Finding the biaxial strain in the (110) plane that gives InAg3 (Cu3Au type) a chosen mean nearest-neighbour distance

Using revTPSS in VASP 6.6.1, we look for the biaxial strain in the (110) plane that brings the mean nearest-neighbour distance of InAg3 (Cu3Au type) to 2.919 Å, within 0.002 Å. Runs are available at 0, +0.5, +1 and +1.5 % and at no other setting, so the answer must be one of these.

The first run, at +1.5 %, gives 2.893 Å. Our first choice is the setting at one end of the range, and the result is too low. Only one side is left to search. We continue with +0.5 %, which gives 2.914 Å. We are moving toward the target, but too slowly. A run further on, at 0 %, gives 2.926 Å. The search ends without a match. Between the neighbouring settings 0 % and +0.5 % the result crosses 2.919 Å, yet both miss the tolerance. +0.5 % gives the nearest value, 2.914 Å, and the crossing lies at about +0.29 % by linear interpolation.

We now collect the runs above in one table, keeping the order in which they ran.

```
strain (%)  mean nearest-neighbour distance (Å)
1.5                                       2.893
0.5                                       2.914
0                                         2.926
```